**Target effective hole mass of TiRuO3 (R3c): scan in pressure**

Target: effective hole mass of TiRuO3 (R3c) equal to 1.309 mₑ (tolerance 0.008 mₑ). Varied: pressure. Method: GLLB-SC, GPAW. Before the property calculations, each structure was relaxed with r2SCAN. Calculations are available only at 0, 2.5, 5 and 7.5 GPa.

The first run, at 0 GPa, gives 1.363 mₑ. After the first run, at a boundary setting, the value exceeded the target. The search continues on the one remaining side with 5 GPa, which yields 1.257 mₑ. From the last two points, a straight line predicts the target at about 2.5 GPa. Running at 2.5 GPa, the nearest available value, gives 1.313 mₑ. That lies within the tolerance, so no further runs are made.